We calculate the mean nearest-neighbour distance of 11 crystals that contain silver one by one with LAK in VASP until one reaches 2.964 Å within 0.030 Å. We already know the mean atomic mass of all candidates, as the following table shows.

| candidate | structure | mean atomic mass (u) |
|---|---|---|
| AgBr | rock salt | 93.9 |
| NaAgCl2 | R-3m | 50.4 |
| Ag2BrCl | P4/mmm | 82.8 |
| YAgSO | I-4m2 | 61.2 |
| NbCo2Ag | Heusler | 79.7 |
| BaSrAgSbO6 | I-4 | 55.1 |
| AgBiO2 | R-3m | 87.2 |
| AlNi2Ag | F-43m | 63.1 |
| Sr2AgSbO6 | I4/m | 50.1 |
| AgCl | rock salt | 71.7 |
| LaInAg2Se2O2 | P4mm | 82.4 |

Earlier results for crystals that contain silver show that those with a higher mean atomic mass mostly have a larger mean nearest-neighbour distance, and this guides the choice.

The first candidate is AgCl, and its mean nearest-neighbour distance comes out at 2.840 Å. The last value lies below the target, so the next candidate needs a higher mean atomic mass. We choose NbCo2Ag (79.7 u), which gives 2.643 Å. For NbCo2Ag, the value moves the wrong way despite its mean atomic mass. So mean atomic mass is not the only factor, and the search continues. To bring the value up, we take AgBr, a crystal with a higher mean atomic mass of 93.9 u. The result is 2.968 Å. This crystal meets the criterion, and the search closes.